For Al3InO6 (Cm), the biaxial strain in the (001) plane was sought at which the volume per atom equalled 10.728 Å³ to within 0.020 Å³. The runs used SevenNet-0 in SevenNet 0.13.0. Only the settings -1, -0.5, 0, +0.5 and +1 % were available for the runs.

At 0 %, the first run gave 10.875 Å³.

At this point the result was too high. It is known that stretching a crystal usually gives it more volume. The search therefore moved to -1 %, which gave 10.723 Å³.

This was within the tolerance of the target, and the search ended after two runs.

Interpolating between the runs, exactly 10.728 Å³ would have been reached at about -0.967 %.